At what pressure does the density of TiAs (CsCl type) reach 7.38 g/cm³, within 0.10 g/cm³? We answer this with PBE calculations in the unnamed code. Runs are limited to -2, -1, 0, 1.8, 4.2, 9, 18, 30, 45 and 60 GPa, and no intermediate settings are available.

The first run, at 0 GPa, gives 6.25 g/cm³. So far the value is too low. It is known that pressure raises the density. The search therefore moves to 18 GPa, which gives 7.03 g/cm³. From the last two runs, a linear estimate puts the target at roughly 26.1 GPa. The run at 30 GPa, the nearest available setting, gives 7.44 g/cm³. This lies within the tolerance, and the search is complete after three runs in total.